Tuning the ionisation energy of BN (single layer) by biaxial strain in its plane

For BN (single layer), we look for the biaxial strain in its plane that gives an ionisation energy of 6.686 eV within 0.007 eV. The ionisation energy is calculated with HSE06, using VASP. Before these calculations, the structures had been relaxed with PBE, which is a different method. The available settings are 0, +1, +2 and +3 %. Values between them cannot be run.

Run 1 is at +3 % and gives 6.740 eV. The result of the first run, made at the edge of the range of settings, was above the target. This leaves settings on one side only. Of these, +2 % is run next, with the result 6.708 eV. A linear estimate from the last two runs puts the target near +1.3 %. We use the closest available setting, +1 %. It gives 6.673 eV. The search ends without a match. The target of 6.686 eV lies between the results for the neighbouring settings +1 % and +2 %, but neither result is within the tolerance. The closer of the two is +1 %, with 6.673 eV. A straight line between the two results reaches the target at about +1.4 %.